# The biaxial strain in the (0001) plane at which Sc3GaO6 (R3) reaches the wanted strain normal to the plane

Our aim was to tune the biaxial strain in the (0001) plane until the strain normal to the plane of Sc3GaO6 (R3) came within 0.2 % of -1.0 %. All runs were done in VASP 6.6.1 with PBEsol. The runs were limited to -2, -1, +1 and +2 %, so no other settings were available to us.

We started at +2 % and got -1.8 %. Our current value is too low. From physics we expect that a crystal that is stretched in a plane usually gets thinner across it. Following that, we chose -1 %, and it gave 1.0 %.

The linear estimate from the last two runs is about +1.1 %. We used +1 %, the nearest available setting, which gives -0.9 %. This meets the target of -1.0 % within the tolerance, which ends the search.